At which strain along [0001] under uniaxial stress does the volume per atom of Sb (R-3m) come to 32.36 Å³, within 0.04 Å³? Calculations with PET-OMat-S, run in UPET, are used to settle this. Calculations are limited to a fixed set of settings, namely -2.4, -1.2, 0, +1.2 and +2.4 %.

The initial run is made at 0 % and returns 32.02 Å³. It is known that stretching a crystal usually gives it more volume. With the value so far too low, the workflow continues on the side this indicates and calculates +1.2 %, which yields 32.21 Å³. From the last two points, a linear estimate places the target at roughly +2.1 %. The run at +2.4 %, the closest setting on offer, returns 32.38 Å³. With this, the target of 32.36 Å³ is met within the tolerance, and no further runs are needed.

The table below lists every run described above, in the order in which it was made.

```
strain (%),volume per atom (Å³)
0,32.02
1.2,32.21
2.4,32.38
```